Screening crystals of three elements for a given density

Using VASP with PBE, we calculate the density of 13 crystals of three elements one at a time, until one reaches 16.315 g/cm³ within 0.300 g/cm³. For every candidate the mean atomic mass is known in advance, as listed below.

```
candidate   structure  mean atomic mass (u)
Ir6Si2Ge          P-6                 142.5
RbIO3             R3m                  52.1
CdCuS2          P-4m2                  60.0
CrCdTe2           R3m                 104.9
HfPb3F10         Pmmm                  70.7
InB4N5            R3m                  22.8
Sn2PbSe3        P-3m1                 113.6
In7Ag4Sn        P-43m                 112.8
GaIn3Pt2        P-4m2                 134.1
SiAs2O7        P6_3/m                  29.0
ZrSeS      I2_12_12_1                  67.4
Ti4TaC5          R-3m                  43.2
Hf3Ti2N5         R-3m                  70.1
```

For crystals of three elements, earlier results suggest a simple trend: the mean atomic mass and the density tend to rise together, so a higher mean atomic mass mostly means a higher density. We let this trend guide the search.

Our starting candidate is ZrSeS. Its density turns out to be 3.194 g/cm³. This is too low, so we turn to a crystal with a higher mean atomic mass: Ir6Si2Ge, whose mean atomic mass is 142.5 u. It gives 16.219 g/cm³. That matches the target of 16.315 g/cm³, so this is the crystal we wanted, and the search is complete after two runs.